**Screening crystals that contain hydrogen for a desired volume per atom**

The aim is to find, among 14 crystals that contain hydrogen, one with a volume per atom of 10.2 Å³ within 0.8 Å³. Candidates are calculated one at a time with PBE in VASP.

The table below gives the known mean atomic mass of every candidate.

| candidate | structure | mean atomic mass (u) |
|---|---|---|
| GaH | WC type | 35.4 |
| RuH2Cl | P1 | 34.6 |
| MgZrH4 | Cmmm | 19.9 |
| DyAgH2 | P1 | 68.1 |
| TiH5 | P4/mmm | 8.8 |
| Hf3H8 | Pm-3m | 49.4 |
| LiTbH4 | P6/mmm | 28.3 |
| Cs3H | Pmmm | 99.9 |
| NaCuH3 | P2_1 | 17.9 |
| HgPbH3 | P4/mmm | 82.2 |
| CaOsH | P4/mmm | 77.1 |
| TmOsH | P6/mmm | 120.1 |
| Sm3H | Pm-3n | 113.0 |
| Zn3H | Fm-3m | 49.3 |

For crystals that contain hydrogen, previous results indicate that the volume per atom is mostly larger where the mean atomic mass is higher. Candidates are chosen accordingly. The calculation for DyAgH2, the first candidate, gives a volume per atom of 13.2 Å³. The value lies above the target. The next candidate has a lower mean atomic mass: Zn3H, at 49.3 u, which gives 13.5 Å³. Contrary to expectation, the result for Zn3H moved away from the target. This shows that the mean atomic mass alone is not decisive. The search proceeds. Since the result is too high, GaH is chosen next for its lower mean atomic mass of 35.4 u. The result is 11.7 Å³. By a linear estimate from the last two results, the target corresponds to a mean atomic mass of about 23.8 u. The nearest remaining candidate is MgZrH4, at 19.9 u. It gives 8.4 Å³. The last two results, joined by a straight line, point to a mean atomic mass near 28.4 u. The closest remaining candidate, LiTbH4 (28.3 u), gives 9.8 Å³. This lies within the tolerance of the target, and the crystal is the one looked for. The search ends after five runs.